At what pressure does the minimum direct gap of GeSnS2 (Pmn2_1) come to 1.04 eV, within 0.02 eV? Calculations with LDA (VWN) in FLEUR MaX-R8.1 will settle this. For the structures themselves we relied on a previous relaxation with rVV10. We should keep in mind that runs can only be made at the following settings: 0, 2, 4 and 8 GPa.

Starting at 0 GPa, we find 1.18 eV. With the first run at one end of the range and its value too high, there is only one direction left to search. 2 GPa comes next and yields 1.05 eV. This result is within the tolerance, so the search is finished.